# On the strain along [010] under uniaxial stress at which Sc5InN6 (P2/m) attains a set volume per atom

Target: a volume per atom of 11.66 Å³ for Sc5InN6 (P2/m), within 0.01 Å³, reached by adjusting the strain along [010] under uniaxial stress. Each run is an r2SCAN calculation in the unnamed plane-wave code. Runs can be performed at the following settings only: -2, -1, 0, +1 and +2 %.

At 0 %, the first result is 11.59 Å³.

The value so far is too low. Since stretching a crystal usually gives it more volume, +1 % was run next. It gave 11.66 Å³.

This result lies within the tolerance, so no further runs are needed. Total: two runs.